It is to be determined at which share of Ga replaced by Al the bulk modulus of GaAs (zinc blende) is 69 GPa, with a tolerance of 1 GPa. MACE-MPA-0 calculations in MACE are used for this. Runs are possible at 0, 25, 50, 75 and 100 % and at no other settings.

A first run was made at 0 %, giving 65 GPa. Since the first run, at an extreme setting, gave a value that was too low, the settings on one side only are left. The next run is made with 50 %, giving 74 GPa.

Drawing a straight line through the last two results gives about 22 % for the target. At 25 %, the nearest setting available, 69 GPa was found. This agrees with the target of 69 GPa within the tolerance. The search is therefore completed, after three runs.